The aim is to determine the biaxial strain in the (11-20) plane at which the mean nearest-neighbour distance of Al5GaN6 (P31m) reaches 1.897 Å to within 0.001 Å. The question is addressed through calculations with SevenNet-l3i5 in SevenNet 0.13.0. Runs were possible at -2, -1, 0, +1 and +2 % only, and the discussion below is confined to these settings.

The search begins at 0 %, where the result is 1.906 Å.

At -1 %, the calculation gives 1.897 Å. This setting was selected because the preceding value was too high and because stretching a crystal usually moves its atoms apart. The deviation from the target is within the tolerance. The search is accordingly complete after two runs.